Setting the density of states near the Fermi level of MnAlGe (P4/nmm) by biaxial strain in the (001) plane

Using CP2K at the LDA level, we searched for the biaxial strain in the (001) plane giving MnAlGe (P4/nmm) a density of states near the Fermi level of 0.565 states/eV per atom, within 0.006 states/eV per atom. The geometries used here come from an earlier relaxation with PBEsol. Only -2.25, -1.5, -0.75 and 0 % can be used as settings for the runs.

A first calculation at 0 % yields 0.609 states/eV per atom.

Starting from an extreme setting gave a value above the target. That leaves only the settings on one side, and -1.5 % comes next, at 0.523 states/eV per atom.

Linearly, the target should lie near -0.77 %. The closest setting available is -0.75 %, and it gives 0.566 states/eV per atom.

That falls within the tolerance, which ends the search after three runs.